## Target volume per atom in crystals that contain nickel: a candidate search

For 12 crystals that contain nickel, the aim is to find one with a volume per atom of 13.95 Å³ (tolerance 0.30 Å³). The volume per atom was obtained one candidate at a time, using MACE-MPA-0 in MACE.

The mean atomic mass is already known for every candidate and is listed below.

| candidate | mean atomic mass (u) |
|---|---|
| Ni6Ru2Si3Ge (P3m1) | 59.27 |
| Co6Ni5Rh (P3m1) | 62.50 |
| Ni5Si3Ge2 (P2/m) | 52.30 |
| LuNiBi (half-Heusler) | 147.55 |
| Fe4NiPd3B8 (Cm) | 42.99 |
| YNbNi2Sn2 (R3m) | 89.44 |
| NiPt2 (fluorite) | 149.62 |
| Ni3Sn (Cu3Au type) | 73.70 |
| CrFeCoNi (Pmm2) | 56.37 |
| CoNiCu2 (Pmm2) | 61.18 |
| NiCu2Sn (Pmn2_1) | 76.12 |
| Co2NiCu2 (Imm2) | 60.73 |

Previous results on crystals that contain nickel were used as a guide. For these, a higher mean atomic mass has mostly been accompanied by a larger volume per atom. For Co2NiCu2, taken as the first candidate, 11.32 Å³ is obtained. Too low a value is obtained, so the search moves to a higher mean atomic mass. YNbNi2Sn2, at 89.44 u, gives 19.78 Å³. Taking the last two results as a straight line, the target corresponds to a mean atomic mass of roughly 69.66 u. Ni3Sn (73.70 u) is the nearest remaining candidate, and 12.89 Å³ is obtained for it. From a straight line through the two most recent results, a mean atomic mass of about 76.12 u is expected to meet the target. NiCu2Sn, with 76.12 u, is nearest among those left and yields 13.82 Å³. With the target of 13.95 Å³ matched within tolerance, the search ends at this crystal after four runs.